**Biaxial strain in its plane as a control parameter for the maximum zone-centre phonon frequency without LO shift of GeBi2Te4 (single layer)**

Calculations at the r2SCAN level with the unnamed code were used to find the biaxial strain in its plane for which the maximum zone-centre phonon frequency without LO shift of GeBi2Te4 (single layer) equals 146.53 cm⁻¹ to within 0.50 cm⁻¹. Only the settings 0, +1, +2 and +3 % could be sampled in the calculations.

A first run at 0 % gave 153.68 cm⁻¹. The first run sat at the edge of the available settings and exceeded the target. The search therefore moved inward to +1 %, where the result was 150.19 cm⁻¹.

From a straight line through the two most recent points, the target is expected at about +2.0 %. The run at +2 %, the nearest available setting, yielded 146.50 cm⁻¹. This is within the tolerance, and the search was therefore ended.

A complete list of the runs, given in the order of execution, is provided in the table below.

```
strain (%)  max. phonon at Γ, no LO shift (cm⁻¹)
0                                         153.68
1                                         150.19
2                                         146.50
```